# Volume per atom of ZnCd4Se2S3 (R3m) as a function of biaxial strain in the (0001) plane

The question is which biaxial strain in the (0001) plane brings the volume per atom of ZnCd4Se2S3 (R3m) to 25.45 Å³, within 0.03 Å³. It is answered with PBEsol in VASP. The data set covers 0, +0.8, +1.6 and +2.4 % and no other settings.

We start at 0 %. This gives 24.98 Å³. So far the result is too low. We know that stretching a crystal usually gives it more volume. This points to +1.6 %, which gives 25.44 Å³. That is within the tolerance. In total the search took two runs.